## The transverse speed of sound of crystals of space group I-4m2: locating a target value

The task is to find, among 14 crystals of space group I-4m2, a crystal whose transverse speed of sound is 3.7 km/s. A deviation of 0.1 km/s is allowed. The calculations use LDA in VASP, one crystal after another. The table lists the known mean atomic mass of each candidate.

| candidate | mean atomic mass (u) |
|---|---|
| ScTaO4 | 48.32 |
| TaSi2C3 | 45.53 |
| Ga3AsP2 | 57.67 |
| Al3Sb2As | 66.56 |
| TiWO4 | 49.28 |
| In5SbAs2P2 | 90.77 |
| Si5Sn | 43.19 |
| Al5SbAs2P2 | 46.85 |
| ZrGeO4 | 37.98 |
| TaAlO4 | 45.32 |
| Ga5SbAs2P2 | 68.22 |
| LuTaSi2O8 | 45.01 |
| Hf2SiSnO8 | 52.65 |
| SnSiO4 | 35.13 |

Among crystals of space group I-4m2, a higher mean atomic mass mostly goes with a lower transverse speed of sound. This is known from earlier results, and it guides our choice.

For TaAlO4, the first candidate, we get 3.3 km/s. Too low. We move to a lower mean atomic mass and choose SnSiO4 (35.13 u). This gives 3.7 km/s. This crystal is the one we were looking for.